# Finding the share of C replaced by B that gives Hf2Nb4C5 (C2) a target volume per atom

The task is to find the share of C replaced by B at which the volume per atom of Hf2Nb4C5 (C2) reaches 13.941 Å³, within 0.060 Å³. Each run is a PET-OMat-S calculation in UPET. Runs are available only at the following settings: 0, 40, 60, 80 and 100 %.

The initial run is made at 40 % and gives 13.198 Å³.

The result lies below the target. To find the direction, a second run at 0 % is needed, and it gives 12.791 Å³.

The last step increased the distance to the target. Switching sides to 80 % gives 13.655 Å³.

The last step was in the right direction but short of the target. The run at 100 % yields 13.911 Å³.

The result matches the target 13.941 Å³ within the tolerance, so no further runs are needed.